For CdSe (wurtzite), I look for the isotropic strain at which the band gap comes to 0.42 eV, within 0.01 eV, using PBEsol in the unnamed code. Keep in mind that the setup allows 0, +0.6, +1.2, +1.8, +2.4 and +3 % and nothing else.

At 0 %, the first run comes out at 0.54 eV.

The first run was made at an extreme of the available settings, and the value obtained was too high. Only the settings on one side therefore remain, and +1.2 % is taken next. It gives 0.46 eV.

The linear estimate from the last two runs puts the target at about +1.80 %. At +1.8 %, the closest setting I can use, the value is 0.43 eV.

This lies within the tolerance, so I stop the search.